Task for KI (rock salt): tune the pressure until the minimum direct gap hits 6.05 eV, within 0.02 eV. All runs use G0W0@PBE in ABINIT. Before these calculations, another method, PBEsol, relaxes the crystal structures. The only settings we can calculate are 0, 1, 2, 3 and 4 GPa.

The run at 1 GPa gives 6.18 eV.

That is too high, and one run does not show which way to go. A second run at 3 GPa gives 6.39 eV.

The linear estimate from the last two runs points to −0.2 GPa. We run at 0 GPa, the closest setting we have, and get 6.05 eV.

With 6.05 eV at 0 GPa, the 6.05 eV target is met after three runs.